Finding the strain along [0001] under uniaxial stress that gives Zn8TeSe7 (R3m) the wanted uniaxial stress

Let's find which strain along [0001] under uniaxial stress brings the uniaxial stress of Zn8TeSe7 (R3m) to 1.26 GPa, within 0.10 GPa. The calculations use Stillinger-Weber in LAMMPS 22 Jul 2025. We can only run the calculation at a fixed set of settings, namely -1.5, -0.75, +0.75 and +1.5 %.

Our first setting is -1.5 %, and it gives -1.19 GPa.
The current value is too low. It is known that more stretching needs more tensile stress. Following that, the next setting is -0.75 %, with a result of -0.60 GPa.
Using a straight line through the two latest runs, we'd expect the target at about +1.61 %. We run the nearest setting, +1.5 %, and get 1.25 GPa.
With 1.25 GPa at +1.5 %, the target is met, after three runs altogether.